The question is which biaxial strain in its plane brings the work function of ZrSnTe4 (single layer) to 5.36 eV, within 0.01 eV. Calculations with PBE in VASP answer it. The available settings are 0, +1, +2 and +3 %. No others can be run.

Starting at +3 % yields 5.41 eV. The first setting lay at the edge of the range. The resulting value was too high. The search could only continue in one direction. It continued with +1 %. The value there is 5.30 eV. The linear estimate from the last two runs is about +2.1 %. The closest setting on offer is +2 %. The result is 5.36 eV. This is close enough to 5.36 eV. The search is complete.